**Finding the biaxial strain in the (0001) plane that gives MoSeS (P-3m1) a chosen volume per atom**

My aim was to find the biaxial strain in the (0001) plane for which the volume per atom of MoSeS (P-3m1) comes to 18.84 Å³ with an accuracy of 0.05 Å³. I did this with PBE+D3(BJ) in VASP 6.6.1. I could only run the calculations at 0, +1.2, +2.4 and +3.6 %.

I started at 0 % and got 18.48 Å³.

The value so far was too low. Since stretching a crystal usually gives it more volume, I moved to +1.2 %, which gave 18.84 Å³.

Because this result is within the tolerance of the target, I did not need any further runs.